For WMo (R-3m), the pressure is varied until the mean nearest-neighbour distance comes within 0.0020 Å of 2.7185 Å, with each setting calculated in VASP at the PBE level. Runs are restricted to the settings 0, 3, 6 and 12 GPa.

The initial setting is 6 GPa, for which the calculation gives 2.7016 Å. The next setting is 3 GPa, since the value so far is too low and pressure usually brings the atoms closer together. The run with 3 GPa returns 2.7101 Å. A linear estimate places the target at about 0.0 GPa. Since 0 GPa is the nearest setting available, the next run is made there, with a result of 2.7188 Å. The target is thereby met within the tolerance, so no further runs are made.